Which biaxial strain in the (0001) plane brings the maximum zone-centre phonon frequency without LO shift of GaSe (R3m) to 291 cm⁻¹, within 1 cm⁻¹, can be answered with PBE+D3(BJ) calculations in the unnamed code, and that is what was done here. Only 0, +1, +2 and +3 % are available as settings for the runs.

The first run, at 0 %, gives 302 cm⁻¹. The first run used the setting at the very end of the range, and its result was too high, so the search continued with the settings on the only side left, beginning with +1 %. It gave 298 cm⁻¹. A straight line through the last two runs reaches the target at about +2.8 %. The nearest available setting is +3 %, which gives 290 cm⁻¹. That meets the target: at +3 % the value is 290 cm⁻¹, after three runs in total.

For reference, here are all the runs described above, in the order I made them:

| strain (%) | max. phonon at Γ, no LO shift (cm⁻¹) |
|---|---|
| 0 | 302 |
| 1 | 298 |
| 3 | 290 |